# A target band gap among crystals of three elements

Among 11 crystals of three elements, one with a band gap within 0.200 eV of 2.731 eV is sought. Calculations with GLLB-SC in GPAW are run for one candidate at a time. All structures were first relaxed with r2SCAN, and these relaxed structures were used here.

The following table lists the known mean atomic mass of each candidate.

| candidate | structure | mean atomic mass (u) |
|---|---|---|
| Sc3InN4 | Pmm2 | 38.2 |
| CdPbSe2 | P6_3mc | 119.4 |
| SrCd2As2 | P-3m1 | 92.5 |
| Ga3As2P | Imm2 | 65.0 |
| Cd2SeS | Pmc2_1 | 84.0 |
| AlGa3Sb4 | P3m1 | 90.4 |
| LiMgP | half-Heusler | 20.7 |
| MgHCl | P6_3/mmc | 20.3 |
| InAlSb2 | I-42d | 96.3 |
| CsGaO2 | Fd-3m | 58.7 |
| Zn2SeS | Pmn2_1 | 60.4 |

Earlier results for crystals of three elements show that those with a higher mean atomic mass mostly have a smaller band gap. This guides the choice of candidates.

1. First in line is AlGa3Sb4, with a band gap of 0.347 eV.
2. Too low. The search turns to CsGaO2, whose mean atomic mass of 58.7 u is lower, and finds 5.922 eV.
3. Drawing a straight line through the last two points, the target lies near a mean atomic mass of 76.8 u. The closest candidate left is Cd2SeS, at 84.0 u, with a result of 1.843 eV.
4. That is too low, so a crystal with a lower mean atomic mass comes next: Ga3As2P, with 65.0 u. It gives 1.569 eV.
5. Contrary to the rule of thumb, Ga3As2P took the value further from the target. Clearly mean atomic mass does not decide everything, and the search continues. Since the value is below the target, a candidate with a lower mean atomic mass is chosen: Zn2SeS, at 60.4 u. Its result is 2.740 eV.

This is the crystal that was looked for, so the search ends here.